The aim is to identify, among 9 crystals of space group P-4m2, a crystal whose effective electron mass is 0.222 mₑ within 0.010 mₑ. Calculations with PBE+D3(BJ) in VASP are performed on one candidate at a time.

Earlier calculations provide the minimum direct gap of each candidate, as listed in the following table.

| candidate | minimum direct gap (eV) |
|---|---|
| HgICl | 0.741 |
| GaInP2 | 0.954 |
| CuAgCl2 | 0.817 |
| MgHgI4 | 1.752 |
| Al2SbAs | 0.707 |
| MgHgBr4 | 2.002 |
| ZnHgI4 | 1.542 |
| ZnHgCl4 | 2.269 |
| MgHgCl4 | 2.406 |

Earlier results for crystals of space group P-4m2 show that those with a larger minimum direct gap mostly have a larger effective electron mass, and this tendency guides the choice of candidates.

For GaInP2, the first candidate, the effective electron mass is found to be 0.084 mₑ. The value lies below the target. The next candidate is therefore ZnHgI4, with a larger minimum direct gap of 1.542 eV, and its calculation yields 0.228 mₑ. With this value the search is complete, as this crystal meets the requirement.